At what pressure does Si4GeC5 (Cm) have a lattice parameter b of 3.080 Å, to within 0.003 Å? I find out with calculations in GPAW, using PBE. Only the settings 0, 4, 8 and 12 GPa are open to calculation.

The first run, at 0 GPa, gives 3.134 Å. The value so far is too high. Since pressure usually shortens the lattice parameters, I move to 4 GPa, which gives 3.115 Å. Drawing a straight line through the two latest results, I expect the target at roughly 11.4 GPa. The nearest setting I can use is 12 GPa. It gives 3.080 Å. This is within the tolerance, so I stop here.